### Finding the biaxial strain in the (0001) plane at which MoS2 (P6_3/mmc) reaches a target density

We determine at what biaxial strain in the (0001) plane the density of MoS2 (P6_3/mmc) comes to 5.18 g/cm³ within a tolerance of 0.01 g/cm³. The calculations are carried out with PBE+D3(BJ) in GPAW 26.7.0. Within the present set of calculations, the setting can take only the values -0.5, 0, +0.5 and +1 %, and values in between are not accessible.

At 0 %, the starting point of the search, the result is 5.13 g/cm³.

As the current result is too low and stretching a crystal usually lowers its density, the search continues on the side this indicates, with -0.5 %. That run gives 5.18 g/cm³. This lies within the tolerance around the target of 5.18 g/cm³, so the search ends here after two runs.